## Finding the share of Al replaced by In that gives AlSb (zinc blende) the wanted linear thermal expansion coefficient at 300 K

The question is simple to state: what share of Al replaced by In gives AlSb (zinc blende) a linear thermal expansion coefficient at 300 K of 5.31 ×10⁻⁶/K, to within 0.07 ×10⁻⁶/K? Calculations with PBEsol in VASP 6.6.1 provide the answer. I can only run the calculation at the following settings: 0, 25, 50, 75 and 100 %.

I start with a run at 75 % and obtain 4.85 ×10⁻⁶/K. The value is too low. With only one run I cannot tell in which direction to move, so I try 25 % next and obtain 4.27 ×10⁻⁶/K. Since the last step took me further from the target, the next run is at 100 %, on the other side. It yields 5.29 ×10⁻⁶/K. That meets the tolerance, and the search is complete.